Finding the crystal among crystals that contain tungsten with the wanted formation energy

The task is to pick out, from 12 crystals that contain tungsten, one with a formation energy of -0.8396 eV/atom within 0.0400 eV/atom. The candidates are calculated singly with PBE+D3(BJ) in VASP. We already have the volume per atom for all candidates from earlier work, as follows.

\begin{tabular}{lrr}
\hline
candidate & structure & volume per atom (Å³) \\
\hline
TaWSeS3 & Pm & 18.8 \\
W2TeSe3 & Pmn2\_1 & 21.1 \\
TaWSe2S2 & P-3m1 & 19.4 \\
WGe2 & I4/mmm & 15.0 \\
WMoSe3S & Pmn2\_1 & 19.2 \\
W2Se3S & C2/m & 19.3 \\
W4As3Te2I3 & Pm & 22.9 \\
WSnTe3Se & P3m1 & 25.4 \\
TiWMoS6 & Cm & 17.4 \\
NbVW2S8 & P3m1 & 17.5 \\
Ta2W2TeSe7 & P3m1 & 21.1 \\
W3MoSe2S6 & Cm & 17.9 \\
\hline
\end{tabular}

Among crystals that contain tungsten, a larger volume per atom has mostly gone with a higher formation energy in earlier results, so that is our guide here. Starting with W2Se3S, we get a formation energy of -0.6499 eV/atom. The result is above the target, so the next pick has a smaller volume per atom. That is W3MoSe2S6, with 17.9 Å³, and it gives -0.8664 eV/atom. With that, we have found the crystal we wanted, and no further candidates need checking.